Target: a volume per atom of 24.4 Å³ ± 0.7 Å³, among 14 crystals of four elements. Each volume per atom is calculated individually with PBE in VASP 6.6.1.

The mean atomic mass of each candidate is already known:

| candidate | structure | mean atomic mass (u) |
|---|---|---|
| SrIn2Te2S2 | C2/m | 90.94 |
| Li3NbBe2P4 | P-4m2 | 25.56 |
| MgCdTeS | P3m1 | 74.09 |
| MgCd2SeS2 | P-4m2 | 65.37 |
| ScBSbP3 | P3m1 | 45.07 |
| Rb2NbTlF6 | Fm-3m | 58.22 |
| La2AlCo2C | Immm | 72.45 |
| LaZrO3F | P2/m | 49.52 |
| GaInSeS4 | Imma | 55.96 |
| Si3Bi2TeSe2 | P4/mmm | 98.47 |
| HgPtSeF3 | P1 | 88.61 |
| ScIn3SbP | P4/mmm | 90.36 |
| MgHfMo4B12 | P-3m1 | 39.80 |
| ScWSe2O2 | Cmmm | 69.79 |

Among crystals of four elements, a higher mean atomic mass has mostly gone with a larger volume per atom in earlier results. The search uses this to pick candidates.

First, GaInSeS4 is calculated, giving a volume per atom of 22.4 Å³. Below the target, so the search turns to a higher mean atomic mass. MgCd2SeS2, at 65.37 u, yields 25.1 Å³. With this result, the sought crystal is found and the search is complete.